Target: a mean nearest-neighbour distance of 1.8546 Å for Mg2TiSiO6 (R3), within 0.0020 Å, set by pressure. Runs use PBE in CP2K. The choice of setting is restricted to 0, 3, 6 and 9 GPa.

At 0 GPa, the first result is 1.8766 Å. With the value too high and given that pressure usually brings the atoms closer together, the next run uses 3 GPa. It gives 1.8677 Å. Right direction, too short a step. The next run, further on at 6 GPa, gives 1.8594 Å. A linear estimate from the last two runs puts the target near 7.7 GPa. The closest setting available is 9 GPa, which gives 1.8517 Å. The search ends without a match. Settings 6 GPa and 9 GPa are neighbours whose results bracket 1.8546 Å, yet both fall outside the tolerance. Closest is 9 GPa, at 1.8517 Å, and a straight line between the two results meets the target near 7.9 GPa.